### Finding the strain along [111] under uniaxial stress that gives GaCo (CsCl type) a chosen density

At which strain along [111] under uniaxial stress does the density of GaCo (CsCl type) reach 9.27 g/cm³, within 0.01 g/cm³? Calculations with PET-MAD-S 1.6 in UPET 0.3.1 answer this. Calculations are available only at the following settings: -1.6, -0.8, 0, +0.8 and +1.6 %.

We start at -0.8 % and obtain 9.38 g/cm³.

The value so far is too high. Since stretching a crystal usually lowers its density, the next setting should lie on the side this indicates, so we try 0 %. It gives 9.34 g/cm³.

Taking the last two runs and joining them with a straight line, we expect the target at roughly +1.40 %. The closest available setting, +1.6 %, gives 9.27 g/cm³.

That is close enough to 9.27 g/cm³, and the search stops after three runs.